Find the pressure for which the lattice parameter b of WSnO5 (Pm) equals 3.766 Å, within 0.005 Å. The calculations use PBE and run in VASP. A calculation is possible at 0, 5, 10, 15 and 20 GPa, but at no other setting.

First, a run at 0 GPa. This gives 3.803 Å.

We have a value that is too high. It is known that pressure usually shortens the lattice parameters. This points to 10 GPa as the next setting. That run gives 3.741 Å.

By a linear estimate, the target is reached at about 6.0 GPa. We take 5 GPa, the nearest setting. The run gives 3.765 Å.

The target of 3.766 Å is reached within the tolerance. The search ends after three runs.